## Search for the biaxial strain in the (001) plane at which BaSrZr2O6 (Fm-3m) reaches a set mean nearest-neighbour distance

The question is at which biaxial strain in the (001) plane the mean nearest-neighbour distance of BaSrZr2O6 (Fm-3m) reaches 2.2242 Å, within 0.0020 Å. I answer it with PET-OMAD-S+D3(BJ) calculations in UPET. The protocol allows runs at -2.4, -1.6, -0.8 and 0 % and at no other settings.

My first calculation is at 0 %, with a result of 2.2366 Å. So far the value is too high. It is known that stretching a crystal usually moves its atoms apart. I therefore choose −0.8 % as the next setting and obtain 2.2235 Å.

This is within the tolerance, so I stop here. Interpolated between the runs, the value of exactly 2.2242 Å lies at about −0.757 %.